For PbSe (rock salt), the strain along [001] under uniaxial stress that gives a density of 7.979 g/cm³, within 0.010 g/cm³, is sought with SCAN calculations in VASP 6.6.1. The search is limited to runs at 0, +1.5, +3 and +4.5 %.

Starting at 0 % gives 8.172 g/cm³. Because stretching a crystal usually lowers its density, a value that is too high points to +1.5 %. That setting gives 8.077 g/cm³. On a straight line through the last two points, the target lies at about +3.0 %. A run at the nearest setting, +3 %, gives 7.981 g/cm³. That is close enough to 7.979 g/cm³, within tolerance, so no further run is made.